A crystal with a chosen band gap among crystals of space group I4/m that contain oxygen

Which of 12 crystals of space group I4/m that contain oxygen has a band gap of 0.760 eV, within 0.100 eV? We calculate the band gap for one candidate at a time, using PBEsol in GPAW 26.7.0. We already have the formation energy for each candidate from earlier calculations. Here they are.

```json
[
  {"candidate": "ZrRuPb2O6", "formation energy (eV/atom)": -1.78},
  {"candidate": "HfRuPb2O6", "formation energy (eV/atom)": -1.78},
  {"candidate": "Sr2HfRuO6", "formation energy (eV/atom)": -2.64},
  {"candidate": "Ba2ZrHfO6", "formation energy (eV/atom)": -3.39},
  {"candidate": "Sr2ZrHfO6", "formation energy (eV/atom)": -3.40},
  {"candidate": "Sr2LaNbO6", "formation energy (eV/atom)": -3.05},
  {"candidate": "Sr2CuSO6", "formation energy (eV/atom)": -1.74},
  {"candidate": "Zr4HfO10", "formation energy (eV/atom)": -3.51},
  {"candidate": "Ca2RuSnO6", "formation energy (eV/atom)": -2.02},
  {"candidate": "TiRuPb2O6", "formation energy (eV/atom)": -1.69},
  {"candidate": "Ca2HfPbO6", "formation energy (eV/atom)": -2.53},
  {"candidate": "Ba2VBiO6", "formation energy (eV/atom)": -2.33}
]
```

Among crystals of space group I4/m that contain oxygen, a higher formation energy mostly goes with a smaller band gap. This is known from earlier results. It guided my choice.

We start with HfRuPb2O6. The result is 0.000 eV.

This is too low. So we pick a crystal with a lower formation energy: Ca2RuSnO6, with -2.02 eV/atom. It gives 0.000 eV.

The value is too low, so the next crystal needs a lower formation energy. We try Ba2VBiO6 (-2.33 eV/atom) and get 0.739 eV.

This result is within the tolerance, so the search is over. This is the crystal we wanted.